Candidates are drawn from 10 crystals that contain phosphorus, and for each in turn the minimum direct gap is calculated with MS2 in GPAW. The aim is a value of 1.303 eV, within 0.070 eV. Before these calculations, the structures were relaxed with PBEsol. For all candidates the mean atomic mass is available in advance:

| candidate | mean atomic mass (u) |
|---|---|
| AlP (wurtzite) | 28.98 |
| Al4SbAs2P (Pm) | 51.31 |
| Al4GaP5 (I-4) | 33.25 |
| In3AsP2 (P3m1) | 80.22 |
| AlIn3P4 (P3m1) | 61.92 |
| AlGa2InP4 (P3m1) | 50.64 |
| GaIn2P3 (I-4m2) | 65.38 |
| Al2Ga2PN3 (Pm) | 33.30 |
| In2BP3 (P3m1) | 55.56 |
| GaIn3As2P2 (Cm) | 78.25 |

The choice is guided by earlier results for crystals that contain phosphorus, in which a higher mean atomic mass is mostly accompanied by a smaller minimum direct gap. The first candidate is AlP, with a minimum direct gap of 3.043 eV. The result exceeds the target. The next candidate is therefore GaIn2P3, whose mean atomic mass is higher at 65.38 u, and it yields 1.300 eV. With the target of 1.303 eV met within the tolerance, the search ends here, after two runs, with this crystal.